Goal: find the pressure at which GaInO3 (I4/mcm) has a density of 7.24 g/cm³, within 0.03 g/cm³. We use PBE calculations in VASP 6.6.1. Values are available at 0, 3, 6, 9 and 12 GPa. Other settings have no entries.

We start at 0 GPa. This gives 6.82 g/cm³. The current value is too low. The next setting is 3 GPa, because pressure raises the density. The result is 6.97 g/cm³. A straight line through the last two runs reaches the target at about 8.4 GPa. The nearest available setting is 9 GPa. It gives 7.23 g/cm³. This is close enough to 7.24 g/cm³. The search is complete.